We calculate the band gap of 12 crystals that contain zinc one by one with PBE in GPAW until one reaches 0.723 eV within 0.090 eV. We use crystal structures that were relaxed beforehand with PBEsol.

The mean atomic mass of each candidate is already known and appears in the following table.

| candidate | structure | mean atomic mass (u) |
|---|---|---|
| Nb2ZnCdS7 | C2 | 53.5 |
| ZnWO4 | F-43m | 52.2 |
| Zn4Be2Se3S3 | Cm | 51.1 |
| NbZn2Fe | P4/mmm | 69.9 |
| ZnCd3HgS5 | Cm | 76.3 |
| MgZnIn4O8 | F-43m | 48.4 |
| ZnS | P6_422 | 48.7 |
| Mg2ZnHgSe4 | Cm | 78.8 |
| CaZn5CdPt5 | P3m1 | 121.2 |
| CaZn2Sb2 | P-3m1 | 82.9 |
| Zn2CdHgS4 | P3m1 | 71.5 |
| MgZn2O3 | Imm2 | 33.8 |

Earlier results for crystals that contain zinc show that those with a higher mean atomic mass mostly have a smaller band gap. This guides the choice of candidates.

We begin with ZnS, which gives 1.670 eV.

To bring the result down, we take a crystal with a higher mean atomic mass, namely NbZn2Fe at 69.9 u. Its result is 0.000 eV.

The last two results, joined by a straight line, point to a mean atomic mass of about 60.7 u. Among the candidates left, Nb2ZnCdS7 with 53.5 u is nearest, and its result is 0.676 eV.

This crystal is the one the search looks for, so it ends here.